### Minimum optical phonon frequency of H3SeC4 (P2_1/c) as a function of pressure

This section determines the pressure at which the minimum optical phonon frequency of H3SeC4 (P2_1/c) reaches 55 cm⁻¹, within 1 cm⁻¹. The question is answered by calculations with rVV10 in the unnamed plane-wave code. The set of permitted settings comprises 0, 1.5, 3 and 6 GPa and nothing beyond these.

The search begins at 0 GPa, where the result is 32 cm⁻¹. Because the initial run employed an extreme setting and its result fell short of the target, the search can continue in one direction only. The setting 3 GPa is taken next and yields 47 cm⁻¹. Drawing a straight line through the two most recent runs gives an estimate of about 4.6 GPa. Of the available settings, 6 GPa lies nearest, and the run there gives 56 cm⁻¹. The result is therefore close enough to the target of 55 cm⁻¹, and the search ends after three runs.